Finding a crystal with a given volume per atom among crystals that contain calcium

This record follows a search through 15 crystals that contain calcium for a volume per atom of 16.9 Å³, within 0.7 Å³. Each candidate is calculated in turn with SCAN, using VASP 6.6.1. For all candidates the mean atomic mass is already known. It is listed here.

| candidate | structure | mean atomic mass (u) |
|---|---|---|
| Ba2CaWO6 | I4/m | 59 |
| Sr2CaSe3 | P-3m1 | 75 |
| CaWO4 | I4_1/a | 48 |
| CaTiAl2O6 | P4/mmm | 24 |
| CsCaCl3 | cubic perovskite | 56 |
| CaTaNO2 | P4mm | 53 |
| CaClF | P4/nmm | 32 |
| BaCaIN | Pmm2 | 80 |
| CaMgCo4S8 | F-43m | 40 |
| CaMg2Se3 | P-3m1 | 54 |
| CaMoO4 | I4_1/a | 33 |
| Ca6SiGeN2 | Fm-3m | 37 |
| Ca3SeS2 | P-6m2 | 44 |
| CaZr2PbO6 | P4/mmm | 53 |
| Ca3ZnO | Pm-3m | 40 |

The choice is guided by what earlier results show for crystals that contain calcium: where the mean atomic mass is higher, the volume per atom is mostly larger as well.

First we calculate Ca3SeS2, which gives 24.4 Å³.

The result lies above the target, so the search moves to a lower mean atomic mass. CaClF, at 32 u, gives 17.0 Å³.

That matches the target of 16.9 Å³, so this crystal is the one sought.